At which biaxial strain in the (001) plane does the in-plane stress of LiTi2O4 (spinel) come to −1.641 GPa, within 0.300 GPa? The question is addressed by calculations with MACE-MPA-0, carried out in MACE 0.3.16. Calculations are available only at -1.5, -0.75, +0.75 and +1.5 %, so the question can be answered only for these settings.

The first run, at +0.75 %, gives 1.378 GPa.

It is known that more stretching needs more tensile stress. With the current value too high, the search therefore continues at −0.75 %, where the result is −1.442 GPa.

That value is acceptable, and the search is complete.